**Choice of strain along [010] under uniaxial stress for a target volume per atom of TaMo5 (P2/m)**

Runs with LDA in GPAW 26.7.0 determine at which strain along [010] under uniaxial stress the volume per atom of TaMo5 (P2/m) comes to 15.40 Å³, within 0.01 Å³. The available settings are limited to -1.5, 0, +1.5 and +3 %.

A first run at 0 % gives 15.31 Å³.

The result so far is too low. The search continues on the side indicated by the fact that stretching a crystal usually gives it more volume, with +1.5 % giving 15.40 Å³.

With the target of 15.40 Å³ met within tolerance, no further run is needed. The search took two runs.